**A target band gap among crystals that contain phosphorus**

The question is which of 12 crystals that contain phosphorus reaches a band gap of 1.26 eV, to within 0.04 eV. Each candidate is calculated in turn using evGW@r2SCAN in VASP 6.6.1. Before these calculations, the structures were relaxed with a different method, HSE06. Below, the table lists the mean atomic mass of each candidate, which is already known.

\begin{tabular}{lrr}
\hline
candidate & structure & mean atomic mass (u) \\
\hline
MgBeGe2P4 & I-4 & 37.81 \\
Ga4SbP3 & P-43m & 61.70 \\
Ba3ZnP2O & P4/mmm & 79.33 \\
ZnSnAsP & I2\_12\_12\_1 & 72.50 \\
Cd2Ge2AsP3 & C2 & 67.24 \\
GaInAsP & Pmm2 & 72.61 \\
Al3BP4 & Amm2 & 26.96 \\
GaInAsP & I-4m2 & 72.61 \\
BeGeP2 & I-42d & 35.90 \\
Al3GaP4 & Amm2 & 34.32 \\
Cd2Sn2AsP3 & C2 & 78.76 \\
MgBe3Ge4P8 & C2 & 36.85 \\
\hline
\end{tabular}

The next candidate was chosen using a trend from earlier results for crystals that contain phosphorus: a higher mean atomic mass mostly goes with a smaller band gap.

We start with Cd2Sn2AsP3, which gives a band gap of 0.85 eV.

Because this is too low, we move to a lower mean atomic mass and calculate Ga4SbP3, whose mean atomic mass is 61.70 u. This gives 1.29 eV.

The result matches the target of 1.26 eV within the tolerance, so this crystal is the one sought.